Among 13 films with (11-20) faces, which one reaches a surface energy of 0.655 J/m², within 0.050 J/m²? Calculations with MACE-MPA-0+D3(BJ) in MACE go through them one at a time.

Each candidate's mean nearest-neighbour distance is available from earlier work, summarised here:

| candidate | crystal structure | film | mean nearest-neighbour distance (Å) |
|---|---|---|---|
| HfSiC2(11-20) | R3m | 9.9 Å | 1.934 |
| Al2CS(11-20) | P3m1 | 6.9 Å | 2.001 |
| Al3P2N(11-20) | P3m1 | 5.4 Å | 2.083 |
| LaYO3(11-20) | P3m1 | 3.8 Å | 2.197 |
| MnCdSe2(11-20) | R3m | 4.3 Å | 2.515 |
| CdHgSeS(11-20) | P3m1 | 6.5 Å | 2.556 |
| ScAlGaN3(11-20) | P3m1 | 6.4 Å | 1.893 |
| MgHgTeSe(11-20) | R3m | 11.2 Å | 2.653 |
| BaHgO2(11-20) | R-3m | 6.3 Å | 2.143 |
| LiNbO3(11-20) | R3c | 10.4 Å | 1.901 |
| Ga2InSbAs2(11-20) | P3m1 | 8.6 Å | 2.520 |
| GaInN2(11-20) | R-3m | 6.3 Å | 2.010 |
| SrCeO3(11-20) | P3m1 | 3.9 Å | 2.160 |

Previous results for films with (11-20) faces point to a simple pattern. Where the mean nearest-neighbour distance is larger, the surface energy is mostly lower, and the search follows that.

First up is SrCeO3(11-20), which gives 0.969 J/m². Above target. Next is LaYO3(11-20), chosen for its larger mean nearest-neighbour distance (2.197 Å), and it gives 1.224 J/m². The result for LaYO3(11-20) moved away from the target, against the rule of thumb, so mean nearest-neighbour distance is not all that counts. The search goes on. Since the value lies above the target, we take Ga2InSbAs2(11-20), whose mean nearest-neighbour distance is larger at 2.520 Å. Its result is 0.642 J/m². This is the crystal we were looking for, found after three runs.